Finding the biaxial strain in the (10-10) plane that gives SrGaGeH (P3m1) a chosen density

At what biaxial strain in the (10-10) plane does the density of SrGaGeH (P3m1) reach 4.841 g/cm³, within 0.020 g/cm³? We answer this with calculations using PBEsol in CP2K. Only the following settings are available for runs: -2, -1, 0, +1 and +2 %.

We begin at +1 % and obtain 4.927 g/cm³. Our current result is too high. We know that stretching a crystal usually lowers its density, and this tells us to move to +2 %. There the value is 4.852 g/cm³. The result at +2 %, 4.852 g/cm³, is close enough to 4.841 g/cm³, and we stop after two runs.